The question here is which of 12 crystals that contain aluminium has a formation energy of −0.9939 eV/atom, within 0.0400 eV/atom. I calculated the formation energy for one candidate at a time with PET-OMat-S in UPET 0.3.1. The table below lists the mean nearest-neighbour distance of each candidate, taken from earlier calculations.

\begin{tabular}{lr}
\hline
candidate & mean nearest-neighbour distance (Å) \\
\hline
AlGaInSb3 (Cc) & 2.721 \\
Al3NiAg3 (Cm) & 2.577 \\
Al5Sb3As2 (I-4m2) & 2.587 \\
Nb3Al (Immm) & 2.819 \\
AlB2 (P6/mmm) & 1.954 \\
Al3Ni4Ge (Im-3m) & 2.506 \\
Al5Ga3N8 (Cm) & 1.912 \\
ScAlN2 (Pmmn) & 2.085 \\
LaAl2P (P6\_222) & 2.679 \\
Al2Ni3P (R-3m) & 2.367 \\
AlGa4InAs6 (Cm) & 2.499 \\
ZrHfTiAlN (Amm2) & 2.312 \\
\hline
\end{tabular}

For crystals that contain aluminium, earlier results indicate that the formation energy is mostly higher where the mean nearest-neighbour distance is larger. I chose the candidates accordingly.

A first calculation for AlGaInSb3 gave −0.1253 eV/atom. With the result too high, a smaller mean nearest-neighbour distance was called for, and ZrHfTiAlN (2.312 Å) came next, giving −0.9923 eV/atom. Its value matches the target of −0.9939 eV/atom within the tolerance, so this is the crystal I was looking for.